The question here is at which biaxial strain in the (001) plane the volume per atom of Si2Ge3Sn (I-4m2) reaches 24.73 Å³, within 0.03 Å³. I answered it with GFN1-xTB calculations in tblite 0.8.0. Keep in mind that we can run it at 0, +1, +2 and +3 %, and at no other setting.

The first setting tried was 0 %, and it gave 24.54 Å³. The value so far is too low. Since stretching a crystal usually gives it more volume, the next setting belongs on the side that corrects this, so I tried +1 %, which gives 24.74 Å³. That meets the target within the tolerance, so there was no need to go further. In all, the search used two runs. Interpolating between the runs, exactly 24.73 Å³ would be reached at about +0.95 %.